Searching crystals that contain tin for a given effective electron mass

Among 8 crystals that contain tin, I searched for an effective electron mass of 0.17 mₑ within 0.02 mₑ, running PBEsol in the unnamed code for one candidate at a time. Known minimum direct gaps from earlier calculations, per candidate:

| candidate | structure | minimum direct gap (eV) |
|---|---|---|
| SrCaSn2O6 | Fm-3m | 1.536 |
| ZrSn2N4 | R3m | 0.991 |
| MgAg2SnS4 | I-42m | 0.421 |
| HfSiSnO6 | P2 | 3.477 |
| SnCO4 | C2/m | 1.405 |
| Ti2SnPb3O9 | P4/mmm | 1.732 |
| Zn3SnO4 | Cm | 1.499 |
| SiGeSn2O8 | Cmm2 | 1.461 |

For crystals that contain tin, previous results show a trend: larger minimum direct gap, mostly larger effective electron mass. The choice of candidates follows it. Starting with MgAg2SnS4, the effective electron mass comes out as 0.11 mₑ. The result is too low. ZrSn2N4, whose minimum direct gap is 0.991 eV and so larger, gives 0.17 mₑ. That is close enough to 0.17 mₑ to be within the tolerance, so this crystal is the one sought.